## Finding the biaxial strain in the (0001) plane that gives Al2O3 (R-3c) the wanted volume per atom

The question was at which biaxial strain in the (0001) plane the volume per atom of Al2O3 (R-3c) comes to 8.638 Å³, within 0.020 Å³. I answered it by calculations with PET-OMat-S in UPET 0.3.1. As it stands, we can compute results at -1.6, -0.8, 0, +0.8 and +1.6 % and at no other settings.

At 0 %, the first calculation gave 8.753 Å³. With the result too high, I relied on the fact that stretching a crystal usually gives it more volume. That points towards -1.6 %, which gave 8.548 Å³.

A linear estimate from the last two runs places the target at about -0.90 %. I ran the nearest available setting, -0.8 %, and obtained 8.648 Å³. As this is within the tolerance, no further runs were needed. The search took three runs in total.